Goal: among 15 crystals that contain zinc, one with a band gap of 1.41 eV, within 0.10 eV. I run N12 in VASP on the candidates one after the other.

For each candidate I already have the mean atomic mass:

\begin{tabular}{lrr}
\hline
candidate & structure & mean atomic mass (u) \\
\hline
ZrTiZn2O6 & R3 & 36.6 \\
MgZn5Te6 & Pmm2 & 93.1 \\
TiZn2GeO6 & R3 & 34.7 \\
Zn2SeS & I-42d & 60.4 \\
BaZn3O4 & Cmmm & 49.7 \\
Zn2Pb2As3P & C2 & 100.1 \\
TiZn2PbO6 & R3 & 48.2 \\
ZnWO4 & P2/c & 52.2 \\
ZnTe & wurtzite & 96.5 \\
ZnSnSb2 & I-42d & 106.9 \\
ZnSnP2 & I-42d & 61.5 \\
Zn2Sn2As3P & C2 & 78.0 \\
MgZn5Se6 & Pmm2 & 68.8 \\
MgZnS2 & R-3m & 38.5 \\
ZnSnSbP & Cc & 84.2 \\
\hline
\end{tabular}

Previous results for crystals that contain zinc link a higher mean atomic mass with a smaller band gap in most cases, and I choose the next candidate with that in mind.

1. For ZnWO4, the first candidate, the result is 3.06 eV.
2. To bring the value down I chose MgZn5Te6, whose mean atomic mass of 93.1 u is higher. Its result is 1.41 eV.

Close enough to 1.41 eV. This is the one.